# Determination of the share of Al replaced by Ga that gives Al2TeSe (R3m) a specified lattice parameter c

Calculations with PBE+D3(BJ) in GPAW are used to find the share of Al replaced by Ga that brings the lattice parameter c of Al2TeSe (R3m) to 24.547 Å within 0.040 Å. Calculations are available only at the following settings: 0, 12.5, 50, 75 and 100 %.

The starting point is 75 %. The result there is 24.363 Å. With the value too low and only one run available, the correct direction is unknown. A run at 100 % gives 24.190 Å.

From a straight line through the previous two points, the target should be reached at roughly 48 %. The next run, at 50 %, gives 24.525 Å. This satisfies the tolerance, and the search is concluded.

For reference, the complete set of runs is tabulated below in the sequence in which they were carried out.

```
share replaced (%)	c (Å)
75	24.363
100	24.190
50	24.525
```